### HfNbN2 (P-6m2) and the biaxial strain in the (0001) plane needed for a target density

We look for the biaxial strain in the (0001) plane that brings the density of HfNbN2 (P-6m2) to 10.817 g/cm³, within 0.010 g/cm³, using PET-OMat-S calculations in UPET. Only the settings 0, +0.5, +1 and +1.5 % are available for calculation.

We start at +0.5 % and obtain 10.968 g/cm³.

The value so far is too high. Since stretching a crystal usually lowers its density, the next run moves to +1.5 %, which gives 10.819 g/cm³. That is within the tolerance, so the search stops here.